Task: find which of 13 crystals of three elements has a transverse speed of sound of 1.74 km/s, within 0.10 km/s. The transverse speed of sound is calculated for one candidate at a time, with PET-OMAD-S in UPET. From earlier calculations, the mean nearest-neighbour distance of every candidate is known. It is listed below.

| candidate | mean nearest-neighbour distance (Å) |
|---|---|
| Rb2MoO4 (spinel) | 2.08 |
| MgPdSb (half-Heusler) | 2.71 |
| Lu3InP (Pm-3m) | 2.74 |
| Rb3KCl4 (Pm-3m) | 3.24 |
| Y4Cu3Ir (Im-3m) | 2.95 |
| AlIn2N3 (P3m1) | 2.03 |
| Pb5Se3S2 (C2/m) | 2.99 |
| VAlRe2 (F-43m) | 2.63 |
| Al2GaN3 (I4/mmm) | 2.03 |
| Be2TeSe (P-4m2) | 2.30 |
| Al3Ru4Ge (Im-3m) | 2.57 |
| Zr4NbN5 (R-3m) | 2.25 |
| PdPtSi (Amm2) | 2.44 |

The choice follows a trend seen in earlier results. For crystals of three elements, those with a larger mean nearest-neighbour distance mostly have a lower transverse speed of sound.

Y4Cu3Ir is calculated first and gives 2.24 km/s.

The result is above target. We move to a larger mean nearest-neighbour distance and pick Pb5Se3S2 (2.99 Å). Result: 1.70 km/s.

This is the crystal in question, and the search is done.